In this example we search for a value of the pressure. At that value, the density of Sr2IrO4 (I4/mmm) should be 7.41 g/cm³, give or take 0.01 g/cm³. We use PBE in VASP for every run. Only the following settings can be chosen for a run: 0, 1.5, 3 and 4.5 GPa.

We begin at 0 GPa. The first run gives 7.18 g/cm³.

The current value is too low. Here the physics helps, since pressure raises the density. The next setting is therefore 1.5 GPa. It gives 7.26 g/cm³.

The last two runs define a straight line. That line hits the target near 4.3 GPa. We run at 4.5 GPa, the nearest setting, and obtain 7.41 g/cm³.

This value lies within the tolerance. The search ends after three runs.